The aim was to find, among 13 crystals of three elements, one whose energy of the first bright exciton is 3.7 eV to within 0.1 eV. I used HSE06+BSE in VASP and calculated one candidate at a time. The structures used here were relaxed beforehand with HSE06+D3.

The table below lists the refractive index at 589 nm with excitons of each candidate, taken from earlier calculations.

```
candidate  structure  refractive index at 589 nm, with excitons
ZrW2O8         P-3m1                                       2.03
HgH6C2        P2_1/c                                       1.92
CuCN            P6mm                                       2.47
CdH6C2        P2_1/c                                       1.98
PNF2          Cmc2_1                                       1.60
AsOF              Cc                                       1.90
H3CF          P2_1/c                                       1.45
AsNF2         Cmc2_1                                       1.78
ZrMo2O8        P-3m1                                       2.10
AgCN            P6mm                                       2.13
CuC2N3          Cmcm                                       2.25
AgC2N3          Cmcm                                       2.03
SiH3F         P2_1/c                                       1.60
```

For crystals of three elements, earlier results indicate that a higher refractive index at 589 nm with excitons mostly goes with a smaller value of energy of the first bright exciton, and I chose the candidates with this in mind.

A first run for ZrW2O8 gives 4.1 eV.

Since the result is too high, the next candidate has a higher refractive index at 589 nm with excitons. I chose AgCN (2.13), which gives 3.5 eV.

A straight line through the last two results puts the target at a refractive index at 589 nm with excitons of about 2.10. Of the remaining candidates, ZrMo2O8 comes nearest, at 2.10. It gives 3.7 eV.

This crystal meets the target of 3.7 eV, and I ended the search here.